Among 10 crystals of space group P4/mmm, the search is for a crystal with a Debye temperature of 247.42 K, allowing 20.00 K. Each candidate's Debye temperature is computed in turn with r2SCAN in VASP. The mean atomic mass is already known for each candidate and is listed in the following table.

```
candidate  mean atomic mass (u)
Zr3Pd5                      101
CaPbF4                       54
Mg3BN3                       18
MgCd                         68
CaTaNO2                      53
CoSiGe                       53
YBi2ClO4                     76
Sn3PbSe3S                   104
ZrSiCN                       36
ZrTiPb2O6                    65
```

Previous results for crystals of space group P4/mmm reveal that the mean atomic mass and the Debye temperature tend to move in opposite directions, those with a higher mean atomic mass mostly having a lower Debye temperature. This helps to narrow the search. The first candidate is CaPbF4, whose Debye temperature comes out as 318.79 K. The result exceeds the target, and the search turns to a higher mean atomic mass. The choice is ZrTiPb2O6, at 65 u, which yields 477.69 K. With ZrTiPb2O6, the value moved in the wrong direction, a reminder that the mean atomic mass is only a rough guide. The search proceeds. Since the value is too high, the next candidate should have a higher mean atomic mass. Zr3Pd5, with 101 u, gives 294.80 K. With the value above the target, Sn3PbSe3S is chosen for its higher mean atomic mass of 104 u. Its result is 241.83 K. This is the crystal the search was meant to find, and it took four runs to reach it.